To find which of 10 films that contain germanium has an ionisation energy of 8.283 eV within 0.100 eV, candidates are calculated one at a time with PBEsol in VASP.

Earlier calculations give the band gap of each candidate, as listed below.

| candidate | crystal structure | film | band gap (eV) |
|---|---|---|---|
| SiGe2H(001) | – | 10 Å, H-capped, H at the surface | 0.9 |
| CdGeAs2(110) | I-42d | 6.3 Å | 0.3 |
| GeSnTe2(11-20) | C2/m | 4.3 Å | 0.5 |
| Ag2GeS3(100) | Cmc2_1 | 17.5 Å | 0.9 |
| SiGeN2O(010) | Cm | 7.5 Å | 1.6 |
| SiGe5(100) | Imm2 | 8.0 Å, H-capped | 1.1 |
| GeO2(100) | P4_32_12 | 10.0 Å | 3.0 |
| ZnGeO3(11-20) | R-3 | 5.0 Å | 2.1 |
| MgGeO3(001) | C2/c | 5.1 Å | 2.8 |
| SiGe2Sn(10-10) | P6_3mc | 10.7 Å, H-capped | 0.4 |

Earlier results for films that contain germanium show that those with a larger band gap mostly have a higher ionisation energy. This guides the choice of the next candidate.

The first candidate is Ag2GeS3(100), with an ionisation energy of 5.582 eV. Since the value is too low, the search turns to a larger band gap, choosing GeO2(100) (3.0 eV). It gives 8.324 eV. This is the crystal the search was looking for, found after two runs.